This page records a search among 11 crystals that contain tin for a band gap of 0.576 eV (tolerance 0.080 eV). Each candidate was calculated individually with PBEsol as implemented in GPAW. All calculations start from structures relaxed with PBE. The known mean atomic masses of the candidates are as follows.

| candidate | structure | mean atomic mass (u) |
|---|---|---|
| Ni3Cu3Sn2 | R-3m | 76 |
| HfSn3S8 | R-3m | 66 |
| Si2GeSn3N8 | Pm | 43 |
| SrCu2SnSe4 | Ama2 | 81 |
| Sr2HfSnO6 | C2/m | 57 |
| SnPb4Te4Se | Imm2 | 154 |
| SiSn | P-6m2 | 73 |
| ScMn6Sn6 | P6/mmm | 84 |
| Ga2Ni2Sn | P4/mbm | 75 |
| Fe5NiGeSn | Amm2 | 66 |
| Si2GeSnO8 | Pmmm | 31 |

Earlier results for crystals that contain tin show that those with a higher mean atomic mass mostly have a smaller band gap. This tendency guides the choice of the next candidate.

The search begins with Ni3Cu3Sn2, which gives 0.000 eV. The value lies below the target. Sr2HfSnO6, whose mean atomic mass is lower at 57 u, is therefore calculated next and gives 3.747 eV. Linear estimate from the last two points: target at a mean atomic mass of about 73 u. Closest remaining candidate: SiSn, at 73 u. Result: 0.000 eV. As the result falls short of the target, the search moves to a lower mean atomic mass. The next candidate, HfSn3S8 (66 u), yields 0.624 eV. This is the crystal that was looked for, and the search concludes after four runs.